The aim was to find the biaxial strain in the (111) plane at which the density of LaNbAlPbO6 (F-43m) reached 7.549 g/cm³, within 0.009 g/cm³. This was determined by calculations with PET-OMat-S in UPET 0.3.1. At no setting other than -1, 0, +1 and +2 % was a run possible.

The first run, at 0 %, gave 7.503 g/cm³. It was known that stretching a crystal usually lowers its density. As the value was too low, −1 % was chosen next, and it gave 7.550 g/cm³.

This lay within the tolerance, and no further settings were tried. An interpolation between the runs gave about −0.98 % as the setting for exactly 7.549 g/cm³.